The question is which of 10 films that contain bismuth has an ionisation energy of 8.25 eV, within 0.20 eV. Candidates were calculated one after another with PBEsol using GPAW 26.7.0. Earlier calculations have provided the mean nearest-neighbour distance for each candidate. These values are given below.

```
candidate       crystal structure                    film  mean nearest-neighbour distance (Å)
InBi(110)             zinc blende                   9.5 Å                                 2.89
Li2LuBiS4(010)               C2/m                   5.8 Å                                 2.55
Al2GaBi3(010)                Imm2                  13.5 Å                                 2.74
AlBBiAs(11-20)                R3m                   7.9 Å                                 2.21
Cd2BiAs(010)                    –  8 Å, Bi at the surface                                 2.70
CsBiF6(11-20)                 R-3                   8.0 Å                                 2.14
BiF3(010)                    Pnma                  10.8 Å                                 2.28
CsNa2Bi(110)              Heusler                  11.5 Å                                 3.32
BiS2(001)                    C2/m                  22.0 Å                                 2.44
AlGaBi2(11-20)               P3m1                   6.7 Å                                 2.73
```

Earlier results for films that contain bismuth show that those with a larger mean nearest-neighbour distance mostly have a lower ionisation energy. This relation was used to guide the choice of candidates.

The search was begun with CsNa2Bi(110), for which 2.49 eV was obtained. This result is too low, so a candidate with a smaller mean nearest-neighbour distance was taken next: BiF3(010), with a mean nearest-neighbour distance of 2.28 Å. It gave 8.30 eV. The target is met by BiF3(010), at 8.30 eV.